Among 9 crystals of space group Pm, which one has a band gap of 1.890 eV? The tolerance is 0.080 eV. Candidates are calculated one after another with LDA in CP2K 2026.2.

The known mean atomic mass of each candidate is given in the following table.

| candidate | mean atomic mass (u) |
|---|---|
| AlGa5Sb6 | 92.2 |
| BiSb3Te6 | 134.0 |
| Al3GaInSb5 | 87.4 |
| Si3GeC2N8 | 20.9 |
| Cd3HgSe4 | 106.7 |
| Sc3AlGa4As8 | 65.0 |
| ScAlB2N4 | 18.7 |
| GaIn3AsN3 | 66.4 |
| Al2In2SbAsP2 | 67.8 |

For crystals of space group Pm, earlier results link the mean atomic mass and the band gap. Where the mean atomic mass is higher, the band gap is mostly smaller. This guides the selection.

The search begins with Sc3AlGa4As8, which gives a band gap of 0.778 eV.

Too low, so we move to a lower mean atomic mass. The candidate is ScAlB2N4, at 18.7 u. The calculation yields 1.920 eV.

This crystal fulfils the target of 1.890 eV. The search is complete.